## Determination of the biaxial strain in the (0001) plane at which HgSe (P3_221) attains a specified minimum direct gap

This record addresses the following question: at which biaxial strain in the (0001) plane does the minimum direct gap of HgSe (P3_221) reach 1.777 eV, within 0.007 eV? The answer is determined by calculations with PBE0@PBE in GPAW 26.7.0. The geometries used here were obtained from an earlier relaxation with PBE+D3(BJ). Results exist for the settings -1, -0.5, 0, +0.5 and +1 % only. Intermediate settings were not computed.

The first run, at 0 %, gives 1.730 eV.

This is below the target. Since one run does not show which direction to take, a second run is made at +0.5 %, giving 1.759 eV.

From the last two points, a linear estimate puts the target at roughly +0.81 %. The nearest setting is +1 %, where the result is 1.792 eV.

For this entry no available setting is accepted. The target, 1.777 eV, falls between the results at +0.5 % and +1 %, two neighbouring settings, and neither is within the tolerance. The closest value, 1.792 eV, comes from +1 %. On a straight line between the two results the target corresponds to about +0.77 %.

For reference, every run described above is collected in the table below, in chronological order.

\begin{tabular}{lr}
\hline
strain (\%) & minimum direct gap (eV) \\
\hline
0 & 1.730 \\
0.5 & 1.759 \\
1 & 1.792 \\
\hline
\end{tabular}